### Screening crystals that contain indium for a target band gap

Which of 10 crystals that contain indium has a band gap of 1.679 eV, within 0.090 eV? We calculate the band gap one candidate at a time with PBE in SIESTA 5.4.2. The calculations use structures previously relaxed with LDA. Already known for all candidates is the mean atomic mass, shown below.

<table>
<tr><th>candidate</th><th>structure</th><th>mean atomic mass (u)</th></tr>
<tr><td>Sc2AlIn3N6</td><td>C2/m</td><td>45.45</td></tr>
<tr><td>InAg6Sn</td><td>P4/mmm</td><td>110.09</td></tr>
<tr><td>GaIn2N3</td><td>P3m1</td><td>56.90</td></tr>
<tr><td>In2Si3O9</td><td>P6_3/mcm</td><td>32.71</td></tr>
<tr><td>InMo3Te3</td><td>P6_3/m</td><td>112.21</td></tr>
<tr><td>AlIn4As2P3</td><td>R3m</td><td>72.90</td></tr>
<tr><td>InAgAuPd</td><td>F-43m</td><td>131.52</td></tr>
<tr><td>In6Sb5As</td><td>P3m1</td><td>114.39</td></tr>
<tr><td>ScAlInN3</td><td>P3m1</td><td>38.13</td></tr>
<tr><td>Ga2In2P3F3</td><td>R3</td><td>51.90</td></tr>
</table>

Guided by earlier results, in which crystals that contain indium with a higher mean atomic mass mostly show a smaller band gap, the search proceeds accordingly.

The calculation begins with InMo3Te3 and yields 0.000 eV.

The value is too low. Ga2In2P3F3, with a lower mean atomic mass (51.90 u), gives 0.000 eV.

To raise the result, the next candidate has a lower mean atomic mass: In2Si3O9 at 32.71 u, yielding 2.355 eV.

From a straight line through the last two points, the target lies at a mean atomic mass near 38.22 u. We calculate ScAlInN3 (38.13 u) and obtain 1.675 eV.

This crystal fulfils the requirement, and the search is complete after four runs.